This section seeks, among 12 crystals that contain tellurium, a crystal whose band gap equals 2.447 eV to within 0.100 eV, with each candidate calculated in turn using G0W0@PBE as implemented in ABINIT. Structural relaxation had been performed earlier with r2SCAN, and the resulting crystal structures were used as they were. Each candidate's mean atomic mass is available beforehand and is given in the following table.

```
candidate             mean atomic mass (u)
CsAu3Te2 (P-3m1)                    163.17
MgSnTeSe (P3m1)                      87.40
ZnTe (zinc blende)                   96.49
HfSnTe2Se2 (C2)                     118.39
Rb2Te (antifluorite)                 99.51
CdTe (zinc blende)                  120.00
MgPbTeSe (P3m1)                     109.52
HgTe (P3_121)                       164.09
HgTe (P3_221)                       164.09
Li2Te (antifluorite)                 47.16
K2Te (antifluorite)                  68.60
MgTe (wurtzite)                      75.95
```

The choice of candidates is guided by earlier results for crystals that contain tellurium, in which the band gap is mostly smaller where the mean atomic mass is higher. For the first candidate, MgTe, the result is 3.713 eV. The result lies above the target, so the next candidate should have a higher mean atomic mass. This is HfSnTe2Se2, whose mean atomic mass is 118.39 u, and it yields 1.280 eV. A linear estimate from the two latest results gives a mean atomic mass of about 98.03 u for the target, and Rb2Te, which at 99.51 u comes nearest among the remaining crystals, gives 3.378 eV. The last two results, joined by a straight line, point to a mean atomic mass of about 107.89 u. The search therefore continues with MgPbTeSe, whose mean atomic mass of 109.52 u is the closest among those left, and obtains 1.406 eV. After four runs, the search ends without a match. Taken together with the rule that guided the selection, the results so far place the wanted crystal at a mean atomic mass between 99.51 u and 109.52 u, yet none of the candidates still untried falls within that interval. The closest result obtained was that of Rb2Te, at 3.378 eV.